This section describes how I searched for the strain along [001] under uniaxial stress at which the volume per atom of Sr2PtS2O2 (Imm2) equals 19.09 Å³ within 0.01 Å³, with calculations at the PBE level in VASP 6.6.1. Only -1, -0.5, 0, +0.5 and +1 % can be used as settings.

Starting at 0 %, I obtain 19.20 Å³.

The value so far is too high. Since stretching a crystal usually gives it more volume, I moved to -1 %, which gave 19.09 Å³.

This falls within the tolerance, which ends the search after two runs.